The aim was to find the biaxial strain in the (111) plane at which the density of RuGe (P2_13) reached 10.16 g/cm³, within 0.03 g/cm³. This was determined by calculations with PBE in GPAW. Calculations could be carried out only at -2, -1, 0, +1 and +2 %.

The first run, at 0 %, gave 9.88 g/cm³. −2 % was tried next and gave 10.15 g/cm³. It had been chosen because the value was too low and because stretching a crystal usually lowers its density. This lay within the tolerance, and no further settings were tried.